Crystals of space group P3m1 that contain selenium: identification of a crystal with a specified maximum zone-centre phonon frequency without LO shift

Target: maximum zone-centre phonon frequency without LO shift of 186.67 cm⁻¹, within 7.00 cm⁻¹, among 9 crystals of space group P3m1 that contain selenium. Method PET-OMat-S, program UPET, one candidate per run. From earlier calculations, the mean nearest-neighbour distance is available for every candidate. These values are tabulated below.

| candidate | mean nearest-neighbour distance (Å) |
|---|---|
| Mg2Hg2SeS3 | 2.53 |
| Cd5HgSe4S2 | 2.64 |
| Mn2NiSeS2 | 2.44 |
| Cd2SeS | 2.60 |
| Zn3HgSeS3 | 2.40 |
| Mg2HgSeS2 | 2.52 |
| MnCdTeSe | 2.83 |
| ZnSnSeS | 2.53 |
| MnWSeS | 2.47 |

Previous results show that, for crystals of space group P3m1 that contain selenium, the mean nearest-neighbour distances and maximum zone-centre phonon frequencies without LO shift mostly move in opposite directions: a larger mean nearest-neighbour distance goes with a lower maximum zone-centre phonon frequency without LO shift. The choice was made accordingly.

1. Mg2HgSeS2 is calculated first: 352.44 cm⁻¹.
2. This is too high, so a crystal with a larger mean nearest-neighbour distance is taken next: MnCdTeSe, with 2.83 Å. It gives 159.69 cm⁻¹.
3. Below target, hence a candidate with a smaller mean nearest-neighbour distance: Cd5HgSe4S2 (mean nearest-neighbour distance 2.64 Å) gives 269.54 cm⁻¹.

Result after three runs: the interval from 2.64 Å to 2.83 Å is indicated for the mean nearest-neighbour distance, but no candidate left untried lies inside it. The nearest value was 159.69 cm⁻¹, found for MnCdTeSe. The search is recorded as ending without a match.